Adjusting the share of Ni replaced by Pd until YAlNi (P-62m) has the required mean nearest-neighbour distance

I looked for the share of Ni replaced by Pd at which the mean nearest-neighbour distance of YAlNi (P-62m) hits 2.6915 Å (tolerance 0.0050 Å), using MACE-MPA-0 in MACE. Runs are only available at 0, 33.3, 66.7 and 100 %.

Starting at 33.3 %: 2.7169 Å. That is too high, and one run doesn't tell which way to go, so I tried 100 %: 2.8035 Å. A linear estimate from the last two runs points to about 14 %, so I ran the nearest setting, 0 %: 2.6948 Å. That is within the tolerance, so the search stops here.